This section follows a search through 9 crystals that contain titanium for a density of 8.0 g/cm³, with a tolerance of 0.1 g/cm³, where each candidate was calculated in turn with CHGNet 0.3.0 in the chgnet package. The candidates are listed below together with their mean atomic mass, known in advance.

| candidate | mean atomic mass (u) |
|---|---|
| CaTiO3 (Amm2) | 27.2 |
| Zr2Ti2CN3 (R3m) | 41.5 |
| MgTi2NiO6 (R3) | 27.5 |
| Ba3ZrTi2O9 (P4mm) | 49.5 |
| ZrTiSi4 (Amm2) | 41.9 |
| ZrHfTiO6 (P3m1) | 46.0 |
| PbTiO3 (I4/mcm) | 60.6 |
| Ti3NiCu2S8 (R-3m) | 41.8 |
| Ca3TiNiO6 (R-3c) | 29.3 |

Since earlier results for crystals that contain titanium mostly pair a higher mean atomic mass with a higher density, candidates were chosen with this in mind.

The first candidate is Ca3TiNiO6, whose density comes out as 4.0 g/cm³.

Since the result lies below the target, the next candidate has a higher mean atomic mass. It is PbTiO3, at 60.6 u, and it gives 8.0 g/cm³.

This is the crystal that was sought, and the search ends here.